One of 10 crystals that contain germanium is to be found whose minimum direct gap is 0.646 eV, to within 0.050 eV. AM05 calculations in Elk treat one candidate at a time. Relaxation of the structures was done first, with PBEsol. For all candidates, the mean atomic mass is already available:

| candidate | structure | mean atomic mass (u) |
|---|---|---|
| Si5Ge3 | P-43m | 45 |
| Si7Ge | Amm2 | 34 |
| SiGe | zinc blende | 50 |
| GeTe | rock salt | 100 |
| GeSnO4 | Cmmm | 43 |
| Si3Ge | P3m1 | 39 |
| SiGe | wurtzite | 50 |
| Ge3C5 | P-43m | 35 |
| GeO2 | rutile | 35 |
| SiGe | Pmma | 50 |

Since earlier results for crystals that contain germanium mostly pair a higher mean atomic mass with a smaller minimum direct gap, the search is guided by the mean atomic mass.

The search starts with SiGe (Pmma), which gives 0.554 eV.

The value falls short of the target, so the choice moves to a lower mean atomic mass. Si5Ge3 (45 u) gives 0.436 eV.

Si5Ge3 does not follow the guide, as its result moved away from the target. So more than mean atomic mass matters, and the search continues. Since the value is too low, the next candidate has a lower mean atomic mass: Si3Ge, with 39 u. Result: 0.660 eV.

That is the crystal we were looking for, found after three runs.